Finding the pressure at which NbPbNO2 (P4/mmm) reaches a set lattice parameter a

The aim is to find the pressure at which NbPbNO2 (P4/mmm) has a lattice parameter a of 3.93 Å, to within 0.01 Å. The runs use PBEsol in VASP. Only the settings 0, 3, 6 and 12 GPa are available, so the search is limited to these values.

First setting: 0 GPa. Result: 4.00 Å. So far the result is too high. We know that pressure usually shortens the lattice parameters, so the next run uses 6 GPa. It gives 3.96 Å. From the last two runs, a linear estimate points to 10.5 GPa. Rounding to the nearest available setting, we run at 12 GPa and obtain 3.93 Å. The result matches the target within the tolerance, so we stop here.